**Band gap among crystals that contain sulfur**

The task is to find a crystal with a band gap of 3.56 eV, within 0.07 eV, among 12 crystals that contain sulfur. The band gap of each candidate is computed separately with B1WC in VASP. Structural relaxation was carried out separately, with r2SCAN, prior to these calculations.

Known values of the mean atomic mass for the candidates are as follows.

```
candidate           mean atomic mass (u)
AuCSN (R3m)                           64
Zn2SeS (P-4m2)                        60
Mg2ZnCdS4 (P3m1)                      44
Ag4SiGeS6 (P1)                        60
Zn4Se3S (P-43m)                       66
Sc2CuAgS4 (I-42m)                     49
AgCSN (R3m)                           41
BeAg2SnS4 (I-4)                       59
Na2BeSnS4 (I-4)                       38
CuInS2 (P-4m2)                        61
Li2BeSnS4 (I-4)                       34
Cu2HgSiS4 (Pmn2_1)                    61
```

For crystals that contain sulfur, earlier results indicate that the band gap is mostly smaller where the mean atomic mass is higher. The choice of candidates follows this trend. The first candidate is AgCSN. Its band gap comes out as 3.41 eV. This is too low, so a crystal with a lower mean atomic mass is tried next: Na2BeSnS4, whose mean atomic mass is 38 u. It gives 3.42 eV. The result is below target, so a lower mean atomic mass is called for. Li2BeSnS4 has 34 u and comes out at 3.61 eV. The result meets the target of 3.56 eV, so this is the crystal that was looked for.